Which of 9 crystals of three elements has a volume per atom of 15.303 Å³ within 0.300 Å³? To answer this, candidates were calculated one after another using PBEsol as implemented in GPAW 26.7.0.

Known values of mean atomic mass for the candidates are collected in the table below.

```
candidate  structure  mean atomic mass (u)
Ti2AlCu         P4mm                  46.6
MgGeN2          R-3m                  31.2
GeCO4          F-43m                  24.8
Mo6SbS8          R-3                  63.6
Zn3Te2S        I-4m2                  80.6
TlPt5Si       P4/mmm                 172.6
NaLaPt10      P6/mmm                 176.1
Si3SnC4         Amm2                  31.4
CsBiF4          R-3m                  69.6
```

The choice of the next candidate draws on earlier results for crystals of three elements, in which a higher mean atomic mass was mostly accompanied by a larger volume per atom.

1. The first candidate is CsBiF4, for which the volume per atom comes out at 19.523 Å³.
2. Since the result is too high, a candidate with a lower mean atomic mass was selected, namely GeCO4 (24.8 u), which gives 15.217 Å³.

With a value of 15.217 Å³, GeCO4 meets the target of 15.303 Å³ after two runs.